Here the question is at which strain along [001] under uniaxial stress the transverse strain of MnNF (Pmn2_1) comes to 0.42 % (within 0.04 %). Calculations with PBEsol in VASP 6.6.1 provide the answer. Runs are available at -2, -1, +1 and +2 % and at no other settings.

A first run at +2 % returns -0.43 %. The value so far is too low. Since a crystal that is stretched in one direction usually shrinks across it, the next run moved to -1 %, which gave 0.22 %. A straight line through the last two runs reaches the target at about -1.9 %. The nearest available setting is -2 %, which gives 0.43 %. This is close enough to 0.42 % to satisfy the tolerance, and the search stops at this point.